Which of 9 crystals of space group P4/nmm has a mean nearest-neighbour distance of 2.4935 Å? A deviation of up to 0.0200 Å is accepted. The mean nearest-neighbour distance is computed with MACE-MPA-0 in MACE, for one crystal after another. Each candidate's mean atomic mass is available before the search starts. The values are as follows.

```
candidate,mean atomic mass (u)
CeAsS,82.37
ScCuP2,42.61
CeRh2P2,81.58
NaMnP,36.30
ZrCd,101.82
LaPdSb2,122.21
EuPdRuAs2,101.86
Li2CeP2,43.19
SnPbTeSe,133.12
```

For crystals of space group P4/nmm, earlier results show a trend. Where the mean atomic mass is higher, the mean nearest-neighbour distance is mostly larger. The choice of candidates follows this trend.

The search begins with CeRh2P2, which gives a mean nearest-neighbour distance of 2.5290 Å.

The value exceeds the target. A crystal with a lower mean atomic mass is chosen next: Li2CeP2, at 43.19 u. It gives 2.5004 Å.

Its result matches the target of 2.4935 Å within the tolerance. This crystal is the one sought.